At what share of Te replaced by Se does PbTe (rock salt) reach a mean nearest-neighbour distance of 3.051 Å, within 0.008 Å? To find out, I run calculations with PBEsol in the unnamed plane-wave code. The setup allows runs at 0, 25, 50, 75 and 100 %, with no settings in between or beyond these.

First run: at 50 %, the value is 3.139 Å.

The value is too high, but one point does not show the direction. I try 25 % next, which gives 3.182 Å.

The last step went the wrong way, so the next run is at 75 %, on the other side. It gives 3.099 Å.

That moved toward the target without reaching it. Going further, to 100 %, gives 3.053 Å.

That is close enough to the target of 3.051 Å, and the search stops after four runs.